### How the biaxial strain in the (0001) plane can be chosen to give AlGaO3 (R-3) a required minimum direct gap

This section shows how the biaxial strain in the (0001) plane needed for a minimum direct gap of 3.791 eV in AlGaO3 (R-3) can be found by calculation. We accept a deviation of 0.030 eV and use PBEsol in SIESTA 5.4.2. The crystal structures used here had previously been relaxed with PBE. In the present case, a calculation can be run at -1.5, -0.75, 0, +0.75 and +1.5 % only.

The first run, at +1.5 %, gives 3.414 eV.

With the first run at an end of the range and its result too low, the remaining candidates lie on one side. +0.75 % is run next and gives 3.599 eV.

Assuming a straight line through the two most recent points, we expect the target at about −0.03 %. The run at 0 %, the nearest available setting, gives 3.784 eV.

With this result the target is met within the tolerance. In total the search required three runs.